### Search among crystals of space group Cm for a target Young's modulus

Candidates: 14 crystals of space group Cm. Target: a Young's modulus of 122.3 GPa, within 10.0 GPa. Method PET-OMat-S, code UPET, one candidate per run.

Earlier calculations give the mean nearest-neighbour distance of each candidate:

| candidate | mean nearest-neighbour distance (Å) |
|---|---|
| NiPt3Si4 | 2.376 |
| Si4GeSnPbC5 | 1.989 |
| AlB4P5 | 2.013 |
| CoRu | 2.527 |
| Ta3Te5Se | 2.723 |
| AlIn4As5 | 2.615 |
| Pd8Si5Ge3 | 2.476 |
| Sc2GaIn3N6 | 2.220 |
| Cs3K9Zn2Se8 | 3.004 |
| AlIn4BAs5P | 2.428 |
| TaNb3VN5 | 2.174 |
| Si3Sn4Pb | 2.669 |
| ZnBe2CdTeSe3 | 2.359 |
| Al5InAs2N4 | 2.041 |

Among crystals of space group Cm, a larger mean nearest-neighbour distance mostly goes with a lower Young's modulus, according to earlier results. The search uses this.

The search starts with Cs3K9Zn2Se8, which gives 21.4 GPa.

Too low. The next choice is Ta3Te5Se, whose mean nearest-neighbour distance is smaller at 2.723 Å. It yields 96.7 GPa.

From the last two points, a linear estimate points to a mean nearest-neighbour distance of roughly 2.627 Å. AlIn4As5, with 2.615 Å, is the nearest candidate left. Its result is 70.6 GPa.

Against expectation, AlIn4As5 moved the result away from the target. The mean nearest-neighbour distance is a rough guide only. To bring the value up, Pd8Si5Ge3 is taken next, with a smaller mean nearest-neighbour distance of 2.476 Å. It gives 124.7 GPa.

This is the crystal sought, and the search ends.